The aim was to find the strain along [100] under uniaxial stress at which the uniaxial stress of Si2N2O (Cmc2_1) reached -2.63 GPa, within 0.50 GPa. Calculations with PET-MAD-S 1.6+D3(BJ) in UPET were used. Runs were possible only at -2, -1, +1 and +2 %.

A first calculation at +1 % returned 2.77 GPa. The last value came out too high. As more stretching needs more tensile stress, the appropriate side was clear, and -2 % produced -5.40 GPa. A straight line through the last two runs reached the target at about -1.0 %. The nearest available setting, -1 %, gave -2.71 GPa. This was within the tolerance, and the search for -2.63 GPa ended after three runs.

All runs described above are listed below in the order in which they were made.

```
strain (%)	uniaxial stress (GPa)
1	2.77
-2	-5.40
-1	-2.71
```